## Finding the biaxial strain in the (001) plane that gives MgSiP2 (I-42d) the band gap we want

We now use GPAW and PBE+D3 to find out at what biaxial strain in the (001) plane the band gap of MgSiP2 (I-42d) comes to 1.546 eV, allowing a tolerance of 0.020 eV. The crystal structures used here had already been relaxed with PBE, which is a different method. Each calculation has to use one of the settings listed here: -1.5, 0, +1.5 and +3 %.

The first run, at +1.5 %, gives 1.277 eV. Since the result is too low and one point tells us nothing about the direction, we add a run at 0 %. This gives 1.407 eV. Using a linear estimate based on the last two runs, the target should lie at about -1.6 %. We try -1.5 %, the nearest available setting, which gives 1.547 eV. That falls within the tolerance, and the search is complete.

Here, in order, is the full list of runs that we have just worked through.

```
strain (%)  band gap (eV)
1.5                 1.277
0                   1.407
-1.5                1.547
```